### Finding the biaxial strain in the (001) plane that gives CoNiSiGe (P2_1) the wanted strain normal to the plane

For CoNiSiGe (P2_1), we search for the biaxial strain in the (001) plane that gives a strain normal to the plane of -1.14 %, with a tolerance of 0.20 %. The calculations use SevenNet-l3i5 in SevenNet. The settings we are able to run are -1.6, -0.8, +0.8 and +1.6 %, and no others.

At +1.6 %, our first calculation gives -2.16 %.
The result so far is too low. Since a crystal that is stretched in a plane usually gets thinner across it, the next run uses +0.8 %, which gives -1.14 %.
That is close enough to -1.14 %, and the search ends after two runs.